The density of Co3Ni3Pt2 (P-4m2) should come to 13.126 g/cm³, within 0.010 g/cm³. I search over the biaxial strain in the (001) plane, with EAM in LAMMPS. The available settings are -2, -1, 0, +1 and +2 %, and nothing in between.

At 0 % the result is 13.239 g/cm³. I need to correct a value that is too high. Given that stretching a crystal usually lowers its density, the setting to try is +2 %. It yields 13.120 g/cm³.

This is close enough to 13.126 g/cm³. The search ends after two runs. If interpolated between runs, 13.126 g/cm³ falls at about +1.90 %.